Using r2SCAN in VASP 6.6.1, we will search for the share of P replaced by As at which the lattice parameter a of MoP (WC type) comes to 3.3332 Å, allowing a deviation of 0.0070 Å. In this tutorial, the only settings we can run are 0, 33.3, 66.7 and 100 %.

Starting at 100 %, the result is 3.3501 Å. The first run already used a setting at the end of the range, and its value came out too high. That leaves only the settings on one side of it, so the next run uses 66.7 %. It gives 3.3149 Å. The search ends without a match. The target of 3.3332 Å lies between the results for 66.7 % and 100 %, which are neighbouring settings, but neither result is within the tolerance. The closer one is 100 %, with 3.3501 Å. A straight line between the two results reaches the target at about 84 %.